Among 11 sheets that contain tin, I looked for one with an ionisation energy of 6.564 eV, within 0.070 eV, calculating one at a time with PBE in GPAW.

For each candidate, the band gap is known from previous calculations:

```
candidate     band gap (eV)
Hf2SnSeS5             0.794
SnPbI2Br2             2.033
CrMoSn2Te6            0.213
ZrSnSe2S2             0.000
MgSnBr6               2.082
PtSnSe3S              0.816
Sn4TeSeS2             0.660
SnPbBr4               2.222
Hg2SnBr6              1.665
Ge2SnSb6Te12          0.664
ZrTiSnS6              0.536
```

To choose, I relied on what earlier results show for sheets that contain tin: where the band gap is larger, the ionisation energy is mostly higher too. The first candidate was SnPbI2Br2, and its ionisation energy came out as 6.246 eV. Since the result was too low, I moved to a crystal with a larger band gap, SnPbBr4 (2.222 eV), and got 6.537 eV. This one fits, and the search ended after two runs.